Aim: find which of 13 crystals of four elements has a minimum direct gap of 4.7 eV, within 0.2 eV. The minimum direct gap is calculated with HSE06@PBE in GPAW 26.7.0, one candidate at a time. The structures used here come from a relaxation with PBEsol. That step came first. The table gives the known mean atomic mass of each candidate.

| candidate | structure | mean atomic mass (u) |
|---|---|---|
| Ca2ZnMoO6 | I4/m | 34 |
| Li2CdSiO4 | C2/m | 27 |
| MgZnHF3 | Cmcm | 25 |
| CaGaSnH | P3m1 | 57 |
| ZnSnSeS | R3m | 74 |
| BaZrSeO2 | P4/mmm | 68 |
| BaMgC2O6 | R-3m | 28 |
| ZnBeTeS | Cm | 59 |
| NaIBr2O2 | Cmcm | 57 |
| RbKCd2F6 | P4/mmm | 46 |
| CaLi2SiO4 | I-42m | 18 |
| AlIn2SbP2 | Imm2 | 73 |
| Ge8Te4Se3S | C2/m | 85 |

Among crystals of four elements, a higher mean atomic mass mostly goes with a smaller minimum direct gap, according to earlier results. We use this to choose the next candidate.

1. The first candidate, CaGaSnH, gives 1.6 eV.
2. Too low. So the next candidate has a lower mean atomic mass. This is BaMgC2O6, at 28 u. Result: 6.3 eV.
3. A linear estimate places the target near a mean atomic mass of 38 u. The next candidate is Ca2ZnMoO6 (34 u), the closest of those remaining, with a result of 4.2 eV.

Search ended. Based on the results so far and the search rule, the wanted crystal should have a mean atomic mass between 28 u and 34 u. No untried candidate lies in this range. The closest result was that of Ca2ZnMoO6, with 4.2 eV.